### Finding the biaxial strain in the (100) plane at which Mo4Se3S5 (Cm) reaches a target density

The question addressed here is the biaxial strain in the (100) plane needed for the density of Mo4Se3S5 (Cm) to reach 6.065 g/cm³ within 0.020 g/cm³. It is answered by r2SCAN+D3(BJ) calculations run in VASP 6.6.1. Calculations are available only at -3.6, -2.4, -1.2 and 0 %.

The search starts at 0 %, where the result is 5.730 g/cm³. So far the value is too low. It is known that stretching a crystal usually lowers its density. The next run accordingly used -2.4 % and obtained 5.955 g/cm³. A linear estimate from the last two runs places the target near -3.6 %. The closest setting that can be used is -3.6 %, and it yields 6.072 g/cm³. This lies within the tolerance, and the search ends after three runs.